Which of the crystals of space group P2/m has the required formation energy

Which of 11 crystals of space group P2/m has a formation energy of −0.5979 eV/atom, within 0.0200 eV/atom? To answer this, we calculate the formation energy of one candidate after another with r2SCAN+D3(BJ) in GPAW. The volume per atom of each candidate is known from earlier calculations and is listed in the following table.

```json
[
  {"candidate": "GaCuI4", "volume per atom (Å³)": 31.160},
  {"candidate": "ZrTiTe4", "volume per atom (Å³)": 28.577},
  {"candidate": "ZrSnS4", "volume per atom (Å³)": 22.909},
  {"candidate": "Ga4TeSe3", "volume per atom (Å³)": 26.014},
  {"candidate": "NbAlAs2I2", "volume per atom (Å³)": 26.594},
  {"candidate": "HfPtTe4", "volume per atom (Å³)": 28.772},
  {"candidate": "TaReW2S8", "volume per atom (Å³)": 18.154},
  {"candidate": "TiPtTe2S2", "volume per atom (Å³)": 23.440},
  {"candidate": "TaNb2ReS8", "volume per atom (Å³)": 19.068},
  {"candidate": "Hf3NbS8", "volume per atom (Å³)": 21.479},
  {"candidate": "TaSnS4", "volume per atom (Å³)": 21.892}
]
```

Earlier results for crystals of space group P2/m show that those with a larger volume per atom mostly have a higher formation energy as well. This guides the choice of the next candidate.

1. We begin with TiPtTe2S2, for which the calculation gives −0.7664 eV/atom.
2. The result falls short of the target. We therefore turn to Ga4TeSe3, whose volume per atom is larger at 26.014 Å³, and obtain −0.6070 eV/atom.

This meets the requirement, and the search is complete after two runs.